The task is to find, among 9 crystals of the CdI2 type that contain tellurium, one with a density of 8.66 g/cm³, to within 0.07 g/cm³. Each candidate is calculated separately with LDA in VASP. The mean atomic mass of each candidate is already known and is listed in the table below.

```
candidate  mean atomic mass (u)
SnTe2                    124.64
SiTe2                     94.43
AsTe2                    110.04
HfTe2                    144.56
TiTe2                    101.02
NbTe2                    116.04
ZrTe2                    115.47
PtTe2                    150.09
PdTe2                    120.54
```

Within crystals of the CdI2 type that contain tellurium, the density has mostly been higher where the mean atomic mass is higher, according to earlier results. This rule, limited to crystals of the CdI2 type that contain tellurium, steers the choice of candidates.

1. The first calculation, for ZrTe2, gives a density of 6.91 g/cm³.
2. The result falls short, and the next choice is HfTe2, whose mean atomic mass of 144.56 u is higher. It yields 8.68 g/cm³.

This crystal is the one that was looked for, so the search ends here.